Calculations with HSE06@PBE in GPAW were used to find which of 12 films with (11-20) faces has an electron affinity of 3.7 eV, within 0.1 eV. We calculated one candidate at a time. The geometries come from an earlier relaxation with r2SCAN.

Earlier calculations provide the band gap for every candidate. These values are given in the following table.

| candidate | crystal structure | film | band gap (eV) |
|---|---|---|---|
| Al2SbP(11-20) | P3m1 | 18.4 Å | 1.293 |
| In3AsP2(11-20) | P3m1 | 6.3 Å | 1.194 |
| KBiS2(11-20) | R-3m | 8.3 Å | 2.722 |
| GaAlP2(11-20) | P3m1 | 5.8 Å | 1.919 |
| KAsF6(11-20) | R-3 | 7.4 Å | 8.123 |
| YTeCl(11-20) | P6_3mc | 4.2 Å | 2.926 |
| CdPbSeS(11-20) | P3m1 | 6.1 Å | 1.759 |
| AlInSbP(11-20) | R3m | 6.5 Å | 0.993 |
| MgS2(11-20) | R-3m | 9.8 Å | 2.113 |
| InAlN2(11-20) | R3m | 9.9 Å | 1.918 |
| CdPbTeS(11-20) | R3m | 6.3 Å | 2.497 |
| MgHgTeSe(11-20) | R3m | 6.7 Å | 2.150 |

For films with (11-20) faces, earlier results indicate that the electron affinity is mostly smaller where the band gap is larger. The choice of candidates follows this trend.

We started with AlInSbP(11-20), which gave 4.4 eV. The value was too high. The next candidate, YTeCl(11-20), has a larger band gap of 2.926 eV, and it gave 3.2 eV. The last two results define a straight line that reaches the target at a band gap of about 2.121 eV. The nearest remaining candidate, MgS2(11-20) with 2.113 eV, gave 3.5 eV. From the last two results, a linear estimate puts the target at a band gap of roughly 1.571 eV. Among those left, CdPbSeS(11-20) is nearest with 1.759 eV. It yielded 3.5 eV. With the result below the target, we turned to In3AsP2(11-20), whose band gap of 1.194 eV is smaller. It yielded 4.3 eV. To lower the result, the next candidate needed a larger band gap. Al2SbP(11-20), with 1.293 eV, gave 3.6 eV. It is therefore the crystal that was looked for. The search required six runs.